For GaP (zinc blende), the shear strain between [110] and [001] is varied until the mean nearest-neighbour distance equals 2.3537 Å within 0.0010 Å. Each run uses PBEsol in VASP. Runs are possible only at the following settings: 0, +1.5, +3 and +4.5 %.

Run 1 is made at +1.5 %. Result: 2.3464 Å. The value is too low. With a single run the direction is unknown, so a second run follows at +3 %, giving 2.3394 Å. The last two runs define a straight line that meets the target at about -0.1 %. At 0 %, the nearest setting available, the result is 2.3535 Å. This is within the tolerance of the target, and the search stops after three runs.

The following table records each run in the sequence in which it was performed.

\begin{tabular}{lr}
\hline
strain (\%) & mean nearest-neighbour distance (Å) \\
\hline
1.5 & 2.3464 \\
3 & 2.3394 \\
0 & 2.3535 \\
\hline
\end{tabular}